Selecting from crystals of space group P4/nmm that contain arsenic by band gap

Task: among 8 crystals of space group P4/nmm that contain arsenic, identify one whose band gap is 0.48 eV to within 0.04 eV. The band gap is obtained with LDA calculations in GPAW, one crystal at a time.

The following table lists the volume per atom for each candidate, taken from earlier calculations.

| candidate | volume per atom (Å³) |
|---|---|
| YCuAs2 | 17.61 |
| SrZnAsF | 17.90 |
| NaMgAs | 21.79 |
| NaZnAs | 19.04 |
| LiBeAs | 13.78 |
| BaCdAsF | 21.78 |
| ScCuAs2 | 15.90 |
| ScFeAsO | 12.95 |

Earlier results for crystals of space group P4/nmm that contain arsenic show that those with a larger volume per atom mostly have a larger band gap. This guides the choice.

The first candidate is ScFeAsO. Its band gap comes out at 0.00 eV. Too low, so ScCuAs2 is tried next, with its larger volume per atom of 15.90 Å³. Result: 0.00 eV. Below target, so the next candidate has a larger volume per atom. This is NaZnAs, at 19.04 Å³, giving 0.47 eV. We have found the crystal matching 0.48 eV, after three runs.